## Finding a crystal with a wanted maximum zone-centre phonon frequency without LO shift among crystals of space group Pmma

Using PET-MAD-S 1.6 in UPET 0.3.1, I calculated the maximum zone-centre phonon frequency without LO shift for one candidate at a time, to find which of 13 crystals of space group Pmma reaches 238.7 cm⁻¹ within 20.0 cm⁻¹.

The following table gives the bulk modulus of the candidates, taken from earlier calculations.

```
candidate,bulk modulus (GPa)
TiNbSi4,142.11
SrCd4Ir,51.21
SiGe,77.68
Cu3AuSn4,81.92
NbWAsC,184.08
WMo3,191.94
IrMoO5,210.20
VMoC2,261.89
Pt2SiGe,154.84
NbWPC,220.54
HfTiGe2,114.34
NbWCO,241.01
HfWO5,199.60
```

The search was guided by a trend seen in earlier results for crystals of space group Pmma, namely that a higher bulk modulus mostly comes with a higher maximum zone-centre phonon frequency without LO shift. For TiNbSi4, the first candidate, the result was 464.2 cm⁻¹. This value is too high. A lower bulk modulus was called for, so I chose Cu3AuSn4, at 81.92 GPa, which gave 234.6 cm⁻¹. The search can stop here, as this crystal matches the target value, 238.7 cm⁻¹.